The question is at which strain along [010] under uniaxial stress the volume per atom of MgCu2SiSe2S2 (Fmm2) reaches 20.55 Å³, within 0.01 Å³. It is answered by HSE06 calculations in the unnamed plane-wave code. No settings other than 0, +1, +2 and +3 % are accessible for the runs.

The search is started at 0 %, where 20.49 Å³ results. It is known that stretching a crystal usually gives it more volume. With the current value too low, the search was therefore moved to +2 %, which gave 20.61 Å³.

The last two runs are joined by a straight line, which meets the target at about +1.0 %. The nearest setting, +1 %, gives 20.55 Å³. The result lies close enough to the target, and no further runs are needed. In total, three runs were made.